The question: which of 14 crystals that contain titanium has a Debye temperature of 243.45 K, within 10.00 K? The Debye temperature is calculated with SevenNet-l3i5 in SevenNet, for one candidate at a time.

From earlier calculations we have the volume per atom of all candidates. The table lists them.

```json
[
  {"candidate": "TiCoIrSi2", "structure": "Cmme", "volume per atom (Å³)": 14.006},
  {"candidate": "Hf2Ti6C5", "structure": "R-3m", "volume per atom (Å³)": 13.141},
  {"candidate": "Hf2TiNbO8", "structure": "Cm", "volume per atom (Å³)": 13.483},
  {"candidate": "HfTiSiC", "structure": "R3m", "volume per atom (Å³)": 14.346},
  {"candidate": "Ca2TiNbO6", "structure": "P4/mmm", "volume per atom (Å³)": 12.576},
  {"candidate": "ScTiBi2O6", "structure": "R3", "volume per atom (Å³)": 13.407},
  {"candidate": "TiVGe4", "structure": "F222", "volume per atom (Å³)": 15.519},
  {"candidate": "Ca2Ti2O5", "structure": "P4/mmm", "volume per atom (Å³)": 12.334},
  {"candidate": "ZrTi2N", "structure": "Cmmm", "volume per atom (Å³)": 15.271},
  {"candidate": "TiCo6Mo", "structure": "P-6m2", "volume per atom (Å³)": 11.519},
  {"candidate": "Zr4Ti4Ag3Hg", "structure": "I4mm", "volume per atom (Å³)": 19.692},
  {"candidate": "Ti2N2O", "structure": "I4/mmm", "volume per atom (Å³)": 14.384},
  {"candidate": "TiTaNbC3", "structure": "Imm2", "volume per atom (Å³)": 10.968},
  {"candidate": "Zr3HfTi2N6", "structure": "P-3m1", "volume per atom (Å³)": 11.304}
]
```

Earlier results for crystals that contain titanium show a pattern. Those with a larger volume per atom mostly have a lower Debye temperature. This guides our choice.

Our first choice is ScTiBi2O6. The calculation gives 282.78 K. A larger volume per atom should bring the value down. So we try TiCoIrSi2, at 14.006 Å³. The result is 330.88 K. Against the rule of thumb, TiCoIrSi2 takes us further from the target. The volume per atom is clearly not the only factor. We keep going. A larger volume per atom should bring the value down. So we try TiVGe4, at 15.519 Å³. The result is 365.28 K. The result for TiVGe4 moved away from the target, against the rule of thumb. So the volume per atom is not all that counts. We carry on. A larger volume per atom should bring the value down. So we try Zr4Ti4Ag3Hg, at 19.692 Å³. The result is 246.70 K. That is the crystal we wanted. It took four runs.